# Finding the biaxial strain in the (001) plane that gives KLaTi2O6 (P4/mmm) a target strain normal to the plane

For KLaTi2O6 (P4/mmm), the strain normal to the plane should come to 1.9 %, within 0.2 %. Calculations with PBEsol in VASP determine the biaxial strain in the (001) plane needed. Calculations are available only at the following settings: -2.4, -1.2, +1.2 and +2.4 %.

A first calculation at +1.2 % yields −0.8 %.

So far the result is too low. It is known that a crystal that is stretched in a plane usually gets thinner across it. The search therefore continues with −2.4 % and obtains 1.9 %.

Here the result meets the tolerance, and the search ends.